The aim is a mean nearest-neighbour distance of 3.308 Å for Lu (hcp), with a tolerance of 0.002 Å. The required pressure is located by a series of PBE+D3 calculations in CP2K. The settings considered here are restricted to 0, 0.5, 1 and 1.5 GPa.

At 0 GPa, a value of 3.340 Å is obtained. It is known that pressure usually brings the atoms closer together. With the current value too high, the calculation was therefore repeated at 0.5 GPa, which yielded 3.329 Å. A linear estimate from the last two runs places the target near 1.45 GPa. The closest setting available is 1.5 GPa, and it yields 3.308 Å. The result is therefore sufficiently close to the target of 3.308 Å, and no further runs were needed.